A screen of crystals of space group Cm for a chosen band gap

We screened 10 crystals of space group Cm for a band gap of 1.51 eV, within 0.05 eV, by calculating one candidate at a time with HSE06 in VASP. The calculations were carried out on structures relaxed with PBE+D3(BJ).

The mean atomic mass, already known for every candidate, is listed in the following table.

```
candidate    mean atomic mass (u)
Bi4TeSe4O                   129.5
W3Se2S4                      93.1
Bi2Sb2Te3S3                 114.0
VInN2Cl2                     44.1
In4Te2SeS                   103.2
W3SeS5                       87.9
Bi2Sb2Te5Se                 137.8
In6TeSe2S3                   89.2
WMoO4                        57.3
Sn4Se3S5                     72.7
```

Previous results on crystals of space group Cm showed the mean atomic mass and the band gap mostly moving in opposite directions, those with a higher mean atomic mass having a smaller band gap. This guided the search.

The calculation for In4Te2SeS, the first candidate, yielded 0.74 eV.

Since the value fell short of the target, the next candidate was chosen with a lower mean atomic mass. The calculation for Sn4Se3S5 (72.7 u) yielded 1.57 eV.

The value lay above the target, and the search moved to a higher mean atomic mass. The candidate W3SeS5, with a mean atomic mass of 87.9 u, gave 1.48 eV.

This crystal was accordingly the one sought, and no further candidates were examined after three runs.